This search looks for the share of Au replaced by Co that brings the volume per atom of Au (fcc) to 11.0 Å³. A deviation of up to 0.4 Å³ is accepted. All runs use PBE in the unnamed plane-wave code. Only the settings 0, 25, 50, 75 and 100 % were available for the runs.

A first calculation at 50 % returns 14.6 Å³. This is too high. One run does not show which direction to go, so a second run is made at 25 %. It gives 16.7 Å³.

A straight line through the last two runs reaches the target at about 93 %. The nearest available setting is 100 %. It gives 10.9 Å³. This value meets the target of 11.0 Å³ within the tolerance. The search is complete.